Screening crystals of space group R32 for a target density

We look among 10 crystals of space group R32 for one with a density of 11.7 g/cm³, within 0.4 g/cm³. The candidates are calculated one after the other with GFN1-xTB, using tblite 0.8.0. As a guide, the table below shows the mean atomic mass of each candidate, known beforehand.

\begin{tabular}{lr}
\hline
candidate & mean atomic mass (u) \\
\hline
TaRu11 & 107.7 \\
NbRu11 & 100.4 \\
AlGa3O6 & 33.2 \\
B6AsN5 & 17.5 \\
B3PN2 & 15.2 \\
Ru11Mo & 100.6 \\
Ru11W & 108.0 \\
Ga3InO6 & 42.0 \\
B5SbN6 & 21.7 \\
ScGa3O6 & 35.0 \\
\hline
\end{tabular}

For crystals of space group R32, previous results indicate that the density is mostly higher where the mean atomic mass is higher. The search makes use of this when choosing the next crystal.

For the first candidate, B3PN2, the density comes out at 2.1 g/cm³.

That is too low, so the next candidate is a crystal with a higher mean atomic mass: TaRu11, whose mean atomic mass is 107.7 u. It gives 12.7 g/cm³.

The last two results, taken on a straight line, point to a mean atomic mass of about 99.0 u. We therefore take NbRu11, whose mean atomic mass of 100.4 u is nearest, and obtain 11.7 g/cm³.

That matches the target, 11.7 g/cm³, and the search ends here.